Phonon-limited electron mobility at 300 K normal to the strained plane of BAs (zinc blende) as a function of biaxial strain in the (110) plane

Target: a phonon-limited electron mobility at 300 K normal to the strained plane of 2425 cm²/(V s) for BAs (zinc blende), to within 60 cm²/(V s). Variable: biaxial strain in the (110) plane. Calculations: PBEsol, Quantum ESPRESSO 7.5. For the mobility, the bands were fitted to HSE06 in VASP, and the electron–phonon couplings come from a GGA in Quantum ESPRESSO. Calculations are available only at -1.2, 0, +1.2 and +2.4 %.

The first run, at 0 %, gives 1347 cm²/(V s). This is too low. The direction of the dependence is not yet known, so a second run is made at -1.2 %. It gives 2386 cm²/(V s). This satisfies the tolerance for the target value 2425 cm²/(V s), and the search ends after two runs.